HfMo2N3 (P-6m2): biaxial strain in the (0001) plane required for a given density

Calculations with PBEsol in VASP are used to find the biaxial strain in the (0001) plane at which the density of HfMo2N3 (P-6m2) equals 11.154 g/cm³ to within 0.040 g/cm³. Only -2.4, -1.2, 0, +1.2 and +2.4 % are available as settings for the runs.

Run 1 at -2.4 %: 11.381 g/cm³. Status: the value is too high. It is known that stretching a crystal usually lowers its density. Setting -1.2 % lies on the side this indicates, and its result is 11.180 g/cm³. That meets the target of 11.154 g/cm³ within the set tolerance, so no further runs are needed.